Target effective hole mass within a group of crystals that contain sulfur

Among 11 crystals that contain sulfur, which one has an effective hole mass of 0.24 mₑ, within 0.04 mₑ? r2SCAN calculations in VASP 6.6.1 are run for one candidate at a time.

The table below gives the band gap of every candidate. These values come from earlier calculations.

| candidate | band gap (eV) |
|---|---|
| Zn4Hg2Te4SeS (C2) | 0.64 |
| Zn2Pb3Se2S3 (Cm) | 1.46 |
| Li3SbS3 (R-3) | 2.31 |
| La2ScAlS6 (P4/mmm) | 1.37 |
| Bi2SeSI2 (Pmc2_1) | 1.91 |
| NaIrS2 (P-3m1) | 1.41 |
| CaS (rock salt) | 2.82 |
| Cd4TeSeS2 (P1) | 0.95 |
| Mg2CdSe2S (Cmc2_1) | 2.72 |
| K2MnS2 (Ibam) | 1.92 |
| InAgTeS (I2_12_12_1) | 0.68 |

In earlier data on crystals that contain sulfur, candidates whose band gap is larger mostly also have an effective hole mass that is larger. The next pick relies on this.

The search starts with Bi2SeSI2. The result is 1.55 mₑ. That is too high. So the next candidate has a smaller band gap: InAgTeS, with 0.68 eV. It gives 0.25 mₑ. This is the crystal searched for. The search ends.